# A search for a set formation energy across crystals that contain aluminium

We search 14 crystals that contain aluminium for a formation energy of -1.289 eV/atom within 0.050 eV/atom, running PBE in CP2K on one candidate after another.

Earlier calculations supply the volume per atom for every candidate. The table collects these values.

```
candidate      structure  volume per atom (Å³)
Al7CCl12             R-3                 21.99
AlGa2In3As3P3       P31m                 25.26
Al4Ni3Rh           Im-3m                 12.59
Sc4AlInN6             Cm                 11.30
Al2Ni          CdI2 type                 13.85
Al2In3Sb4N           R3m                 30.15
AlAs           rock salt                 18.73
NbAlO4              C2/m                 12.13
Cs2AlCuBr6        P4/mmm                 32.23
NbAl10W             P312                 15.84
NbAl10Co             R-3                 15.52
Al2Ga2Sb3As          R3m                 28.78
YAl3N4                Pm                 12.39
YAlNi              P-62m                 18.28
```

Among crystals that contain aluminium, those with a larger volume per atom mostly have a higher formation energy, according to earlier results. We use this to choose the next candidate.

We start with NbAl10W, which gives -0.188 eV/atom. Too high. The next choice is Sc4AlInN6, with a smaller volume per atom of 11.30 Å³, and it returns -1.415 eV/atom. From the last two results, a linear estimate gives a volume per atom of about 11.77 Å³. The closest candidate left is NbAlO4 (12.13 Å³), which gives -2.811 eV/atom. The result for NbAlO4 moves away from the target, against the rule of thumb, so volume per atom is not the only factor. The search continues. To raise the value, we pick a crystal with a larger volume per atom, NbAl10Co at 15.52 Å³. It gives -0.159 eV/atom. A linear estimate places the target at about 14.08 Å³ in volume per atom, so we run Al2Ni, whose volume per atom of 13.85 Å³ is nearest. The result is -0.308 eV/atom. That is too high, so the next candidate has a smaller volume per atom: YAl3N4, at 12.39 Å³. It gives -1.322 eV/atom. This crystal meets the target of -1.289 eV/atom, so the search ends after six runs.